Search for the strain along [001] under uniaxial stress that gives HfO2 (P4_2/nmc) the wanted mean nearest-neighbour distance

The aim is to find the strain along [001] under uniaxial stress at which HfO2 (P4_2/nmc) has a mean nearest-neighbour distance of 2.063 Å (within 0.001 Å), using PBEsol calculations carried out with SIESTA 5.4.2. Runs are restricted to -2, -1, 0, +1 and +2 %.

The first run, at 0 %, gives 2.060 Å. To see which way to move from a value that is too low, the setting is changed to +2 %, where the result is 2.051 Å. The linear estimate based on the last two runs is about -0.7 %. Running at the nearest available setting, -1 %, yields 2.064 Å. The result meets the target of 2.063 Å within the tolerance, which ends the search.